**Finding a target surface energy among films with (11-20) faces**

Calculations with r2SCAN in the unnamed code are used to identify which of 11 films with (11-20) faces has a surface energy of 0.87 J/m², to within 0.04 J/m². They are done one candidate at a time. The table below lists the mean nearest-neighbour distance of every candidate, taken from earlier calculations.

| candidate | crystal structure | film | mean nearest-neighbour distance (Å) |
|---|---|---|---|
| LiCuS(11-20) | P6_3/mmc | 3.9 Å | 2.19 |
| SrMg2As2(11-20) | P-3m1 | 13.2 Å | 2.74 |
| ZnCdSe2(11-20) | R3m | 10.3 Å | 2.47 |
| BaSrO2(11-20) | R-3m | 5.7 Å | 2.54 |
| Ga2BiSb(11-20) | R3m | 9.0 Å | 2.67 |
| SnPb3O6(11-20) | R-3 | 11.9 Å | 2.11 |
| MoSiC2(11-20) | P6_3mc | 4.7 Å | 1.86 |
| ZnS(11-20) | wurtzite | 5.8 Å | 2.27 |
| ZnSiO3(11-20) | R-3 | 4.8 Å | 1.76 |
| Zn3Hg2SeS4(11-20) | R3m | 4.0 Å | 2.32 |
| Y2ZnNiO6(11-20) | R-3 | 5.4 Å | 1.94 |

Earlier results for films with (11-20) faces show that those with a larger mean nearest-neighbour distance mostly have a lower surface energy. This guides the choice of the next candidate.

We begin with BaSrO2(11-20), which gives 1.22 J/m².

Since the value lies above the target, SrMg2As2(11-20) follows, with its larger mean nearest-neighbour distance of 2.74 Å. It yields 0.87 J/m².

Since this is within the tolerance, this crystal is the one that was looked for.